**Screening crystals that contain carbon for a chosen basal-plane Drude plasma energy**

Of 8 crystals that contain carbon, one was sought with a basal-plane Drude plasma energy of 3.915 eV, within 0.200 eV. The basal-plane Drude plasma energy was calculated candidate by candidate, using LDA in SIESTA. Before these runs, the structures had been relaxed using PBEsol.

The table below records the Fermi velocity of the candidates, taken from earlier calculations.

```
candidate	structure	mean Fermi velocity (×10⁵ m/s)
HfWC	P3m1	2.248
TaSiC2	P-4m2	4.131
TaSiC2	R-3m	6.658
NbSiC2	P-4m2	3.540
NbSiC2	R3m	3.456
MoSiC2	P-4m2	3.974
TiWC	P3m1	2.202
WSiC2	R3m	3.469
```

Among crystals that contain carbon, a higher Fermi velocity had mostly gone with a higher basal-plane Drude plasma energy in earlier results. The search was steered by this. The search began with NbSiC2 (P-4m2). Result: 4.980 eV. Too high, so a crystal with a lower Fermi velocity was taken next: TiWC (Fermi velocity 2.202 ×10⁵ m/s). It gave 1.608 eV. Linear estimate from the last two results: target at a Fermi velocity of about 3.117 ×10⁵ m/s. Closest remaining candidate was NbSiC2 (R3m) (3.456 ×10⁵ m/s). Result: 3.862 eV. The value fell within the tolerance, so the search ended with this crystal.